**Adjusting biaxial strain in its plane to reach a given ionisation energy in TiSn2Se6 (single layer)**

For TiSn2Se6 (single layer), the biaxial strain in its plane giving an ionisation energy of 5.678 eV, within 0.010 eV, is located through PBEsol calculations in GPAW 26.7.0. Structural relaxation was done separately, with r2SCAN, before these runs. Permitted settings for the runs are 0, +1, +2 and +4 %. Intermediate values are not available.

Starting at +4 % gives 5.947 eV.

The first run already used a setting at the end of the range, and its value came out too high. That leaves only the settings on one side of it, so the next run uses +1 %. It gives 5.750 eV.

A straight line through the last two runs reaches the target near -0.1 %. The nearest available setting, 0 %, gives 5.673 eV.

The target is met within the tolerance, which ends the search.